## Target mean nearest-neighbour distance among crystals of four elements

Among 11 crystals of four elements, one with a mean nearest-neighbour distance of 1.855 Å ± 0.030 Å is to be found. PET-OMat-S+D3(BJ) calculations in UPET are made for one candidate at a time. Already available for all candidates is the mean atomic mass, as listed below.

| candidate | structure | mean atomic mass (u) |
|---|---|---|
| SrLaGaO4 | I4mm | 51.46 |
| ZrHfSi2O8 | Amm2 | 37.82 |
| In4SbAs2P | Aem2 | 95.23 |
| AlGa3In2N6 | P31m | 45.82 |
| LuCuIN | P3m1 | 94.86 |
| TaCu3Se2S2 | Cmm2 | 74.21 |
| ScInTeSe2 | R3m | 89.06 |
| AlGaIn2N4 | Cm | 47.80 |
| KNaNiF4 | I4mm | 28.11 |
| LaScB2S6 | R-3 | 39.78 |
| GeSn3Se6S2 | P-3m1 | 80.56 |

For crystals of four elements, earlier results indicate that the mean nearest-neighbour distance is mostly larger when the mean atomic mass is higher. This trend was applied when selecting candidates.

In4SbAs2P is calculated first, and its mean nearest-neighbour distance comes out as 2.633 Å. With the result above the target, ZrHfSi2O8 is calculated next, as its mean atomic mass of 37.82 u is lower. This yields 1.863 Å. The search is complete at this point. The crystal sought is this one, found after two runs.